### Screening crystals that contain aluminium by minimum direct gap

This search goes through 10 crystals that contain aluminium to find one whose minimum direct gap is 1.64 eV, within 0.05 eV. Candidates are run one at a time with HSE06 in VASP. The geometries used here come from an earlier relaxation with r2SCAN. Each candidate's mean atomic mass is known in advance. The values are:

| candidate | mean atomic mass (u) |
|---|---|
| AlGa2InAs4 (Amm2) | 72.62 |
| AlGaInN3 (P3m1) | 42.26 |
| ScAlCd4O7 (P6_3/mmc) | 48.74 |
| AlIn7As8 (Pmm2) | 89.38 |
| AlBiO3 (R3c) | 56.79 |
| YSc4AlN6 (P2/m) | 31.65 |
| YAl2CNO (R-3m) | 30.81 |
| Al3In2As3P2 (R3m) | 59.73 |
| AlGaInSb3 (P3m1) | 96.13 |
| AlInAs2 (P-4m2) | 72.91 |

Earlier results for crystals that contain aluminium show that those with a higher mean atomic mass mostly have a smaller minimum direct gap. This guides which candidate to try next.

The first candidate is AlGaInSb3, and its minimum direct gap comes out as 0.54 eV. Since the value is too low, we pick AlGa2InAs4, whose mean atomic mass is lower at 72.62 u. The calculation gives 1.20 eV. Fitting a straight line to the last two results places the target at a mean atomic mass of about 56.95 u. AlBiO3, at 56.79 u, is the closest of those left, and its result is 4.11 eV. Since the value is too high, we pick Al3In2As3P2, whose mean atomic mass is higher at 59.73 u. The calculation gives 1.67 eV. That settles it after four runs: this crystal is the one we were looking for.